I searched 11 crystals that contain aluminium for a formation energy of −0.64 eV/atom, allowing 0.04 eV/atom either way, calculating one candidate at a time with PBEsol in VASP. The table below lists the mean nearest-neighbour distance of each candidate, taken from earlier calculations.

```
candidate     structure  mean nearest-neighbour distance (Å)
ScAlGa2N4          P3m1                                1.947
AlGa5In2P8         P3m1                                2.387
TiAlN2             Pmmn                                2.026
AlCuBrN      I2_12_12_1                                2.017
Ti2Al5Mo         P4/mmm                                2.738
Al4Co            I4/mmm                                2.569
Al2CS             P-4m2                                2.067
ZrAl               Cmcm                                2.755
Al2GaAsP2            Cm                                2.378
Al2In2Sb3As        Fmm2                                2.604
AlIn4Sb4P          P4mm                                2.869
```

In my earlier results for crystals that contain aluminium, those with a larger mean nearest-neighbour distance mostly also have a higher formation energy. I used this to guide the choice, but only within crystals that contain aluminium. I started with Al2In2Sb3As, whose formation energy came out as −0.13 eV/atom. The result was above the target, so the next run was Al2GaAsP2, with its smaller mean nearest-neighbour distance of 2.378 Å. It gave −0.47 eV/atom. The value lies above the target, so I went on to TiAlN2, whose mean nearest-neighbour distance is smaller (2.026 Å). It gave −1.59 eV/atom. The value lies below the target, so I went on to Al2CS, whose mean nearest-neighbour distance is larger (2.067 Å). It gave −0.53 eV/atom. The search ended with no crystal found. From the rule I followed and the values collected so far, I expected the mean nearest-neighbour distance of the wanted crystal to fall between 2.026 Å and 2.067 Å. No candidate left untried has a mean nearest-neighbour distance in that interval. Of the crystals I did compute, Al2CS came closest, with −0.53 eV/atom.